## Locating a crystal of specified effective electron mass among crystals of space group P-4m2

Among 9 crystals of space group P-4m2, one is sought whose effective electron mass lies within 0.03 mₑ of 0.26 mₑ. The effective electron mass is obtained candidate by candidate from PBEsol calculations in Quantum ESPRESSO 7.5. The band gap of each candidate is known from earlier calculations and is listed below.

```json
[
  {"candidate": "ZnCd3S4", "band gap (eV)": 1.13},
  {"candidate": "Li4Zr2SiGeO10", "band gap (eV)": 4.59},
  {"candidate": "GaInP2", "band gap (eV)": 0.90},
  {"candidate": "Li4Hf2SiGeO10", "band gap (eV)": 4.75},
  {"candidate": "MgZnSe2", "band gap (eV)": 1.74},
  {"candidate": "Li4Ti2SiGeO10", "band gap (eV)": 3.50},
  {"candidate": "MgCdTe2", "band gap (eV)": 1.41},
  {"candidate": "Al2CS", "band gap (eV)": 0.31},
  {"candidate": "Al3GaSb2As2", "band gap (eV)": 0.76}
]
```

For crystals of space group P-4m2, earlier calculations indicate that the effective electron mass is mostly larger where the band gap is larger. The selection of candidates follows this trend.

The search begins with Li4Ti2SiGeO10, which gives 2.15 mₑ. With the result above the target, Al2CS follows, having a band gap of 0.31 eV, which is smaller. Its result is 0.26 mₑ. As the value meets the target of 0.26 mₑ within the tolerance, the search ends with this crystal.